The question is which share of Ge replaced by Si gives Ti2TaPd3Ge3 (Amm2) a volume per atom of 15.39 Å³, within a tolerance of 0.04 Å³. Each step is a calculation with r2SCAN, carried out in GPAW. Runs are available at 0, 33.3, 66.7 and 100 % and at no other settings.

To begin with, a run at 66.7 % gives 15.13 Å³. The result lies below the target. To find out which way to go, a second run is made at 0 %, and it gives 15.64 Å³. On a linear estimate, the target lies at about 33 %. The nearest setting that can be used is 33.3 %, and it gives 15.42 Å³. That is within the tolerance, so the search ends there, after three runs.